The task is to find, among 9 crystals that contain nitrogen, one whose maximum zone-centre phonon frequency without LO shift equals 610 cm⁻¹ within 20 cm⁻¹. Each candidate is calculated in turn with UPET at the PET-OMAD-S level.

For each candidate, the mean atomic mass is available in advance, as shown below.

```
candidate           mean atomic mass (u)
InBi2N3 (Immm)                        96
Ga3In2BN6 (P3m1)                      44
YScAl2N4 (C2/m)                       30
Y3Sn6N11 (P4bm)                       57
Zr3Hf3SiC2N3 (Cm)                     75
ZnGeN2 (R-3m)                         42
GaCN2 (P6_3/mmc)                      27
Ga2InBi3N6 (P3m1)                     80
Al2In4As3N3 (Pmm2)                    65
```

Among crystals that contain nitrogen, those with a higher mean atomic mass have mostly been found to have a lower maximum zone-centre phonon frequency without LO shift. The choice is guided accordingly.

A first calculation is made for InBi2N3, giving 382 cm⁻¹. Since the result is too low, a lower mean atomic mass is required. The candidate Ga2InBi3N6 (80 u) gives 614 cm⁻¹. The target, 610 cm⁻¹, is met by this crystal, which is therefore the one sought.